Problem: at which strain along [100] under uniaxial stress does the mean nearest-neighbour distance of TiTa (Cmmm) reach 2.815 Å, within 0.001 Å? We answer this with calculations using PBEsol in GPAW 26.7.0. Runs are possible only at the settings -1.5, 0, +1.5 and +3 %.

A first calculation at 0 % yields 2.808 Å. The value so far is too low. We know that stretching a crystal usually moves its atoms apart. This tells us which side to search. The next setting is +3 %, and it gives 2.814 Å. This lies within the tolerance, so we are done.